Among 17 mercury-doped crystals, we look for one with a substitution energy of 1.30 eV within 0.20 eV. PBEsol calculations in Quantum ESPRESSO 7.5 handle one candidate after the other.

The table below shows the distance to the site's neighbours of each candidate, as found in earlier calculations.

```
candidate   crystal structure                      defect  mean distance to neighbours (Å)
Sc3Al2GaN6                 Cm  Hg-doped, cell of 24 atoms                             2.24
GaInCu2O4               P-3m1  Hg-doped, cell of 32 atoms                             2.28
Al2Ga3InN6               P3m1  Hg-doped, cell of 48 atoms                             2.20
LaAlO3                 I4/mcm  Hg-doped, cell of 40 atoms                             2.16
In2S3                    R-3c  Hg-doped, cell of 30 atoms                             2.68
Nb3In                   Pm-3n  Hg-doped, cell of 32 atoms                             2.94
YZn                 CsCl type  Hg-doped, cell of 32 atoms                             3.11
Sc3InN4                I4/mmm  Hg-doped, cell of 32 atoms                             2.35
In2Au            antifluorite  Hg-doped, cell of 24 atoms                             2.92
Ga2InN3                  P3m1  Hg-doped, cell of 24 atoms                             2.21
AlGaInP3                 P3m1  Hg-doped, cell of 36 atoms                             2.51
InCu3O2                  R-3m  Hg-doped, cell of 24 atoms                             2.79
BPS4                      I-4  Hg-doped, cell of 30 atoms                             2.46
KMgF3        cubic perovskite  Hg-doped, cell of 35 atoms                             2.85
CsCdF3       cubic perovskite  Hg-doped, cell of 35 atoms                             2.30
AlGaCu2O4               P-3m1  Hg-doped, cell of 32 atoms                             2.15
GaInCu2Se4                I-4  Hg-doped, cell of 32 atoms                             2.62
```

Earlier results for mercury-doped crystals show that those with a larger distance to the site's neighbours mostly have a lower substitution energy. This guides the choice among the candidates.

1. Hg-doped Sc3InN4 comes first and gives a substitution energy of 2.84 eV.
2. Too high, so we choose Hg-doped AlGaInP3, whose distance to the site's neighbours is larger at 2.51 Å. Its result is 1.99 eV.
3. A linear estimate from the last two results places the target near a distance to the site's neighbours of 2.64 Å. The closest remaining candidate is Hg-doped GaInCu2Se4, at 2.62 Å, which yields 1.17 eV.

This crystal reaches the target of 1.30 eV within the tolerance, and the search stops.